This section determines, by PBEsol calculations in VASP, the pressure that brings the lattice parameter a of TiRu (CsCl type) to 3.0252 Å within 0.0010 Å. Runs can be performed at 0, 1.5, 3, 4.5 and 6 GPa, and at no other setting.

Run 1: at 0 GPa, result 3.0446 Å. Present result: too high. Relevant relation: pressure usually shortens the lattice parameters. Next setting: 3 GPa. Result at 3 GPa: 3.0319 Å. A straight line through the last two runs reaches the target at about 4.6 GPa. The nearest available setting is 4.5 GPa, which gives 3.0258 Å. With this result the target of 3.0252 Å is reached within the tolerance, and the search stops.